We seek the pressure at which the lattice parameter c of La4InSi4Sn (P4/m) comes to 4.4721 Å, within 0.0020 Å. Each run is a calculation with r2SCAN in the unnamed plane-wave code. Only the settings 0, 1.5, 3, 4.5 and 6 GPa can be computed.

The first run, at 3 GPa, gives 4.4629 Å. The current value is too low. Since pressure usually shortens the lattice parameters, the setting should move accordingly. The next run uses 1.5 GPa. Its value is 4.4715 Å. This meets the target of 4.4721 Å within the tolerance. The search stops after two runs.